Using VASP with MS2, we calculate the band gap of one candidate at a time until one of the 10 crystals that contain cadmium comes within 0.1 eV of 3.7 eV. The following table gives the formation energy for each candidate, as obtained in earlier calculations.

```
candidate     structure  formation energy (eV/atom)
MgCdTeSe           Pmm2                     −0.8024
Li2MgCd         Heusler                     −0.1658
CaCd2            I4/mmm                     −0.2398
Mg2CdN2           P-3m1                     −0.2947
Cd4Te2SeS          P3m1                     −0.4624
CdS            wurtzite                     −0.6191
Ca2Cd2SbAsI2       Fmm2                     −0.6788
CdS           rock salt                     −0.5378
Rb2CdCl4         I4/mmm                     −1.7002
Cd2SeS           P6_3mc                     −0.5892
```

Earlier results for crystals that contain cadmium suggest a trend: a higher formation energy usually comes with a smaller band gap. The choice of candidates follows this trend. We start with Mg2CdN2. Its band gap is 0.5 eV. That is too low, so we turn to a crystal with a lower formation energy: Rb2CdCl4, with −1.7002 eV/atom. It gives 3.7 eV. This crystal is the one we were looking for, since its result lies within the tolerance of the target.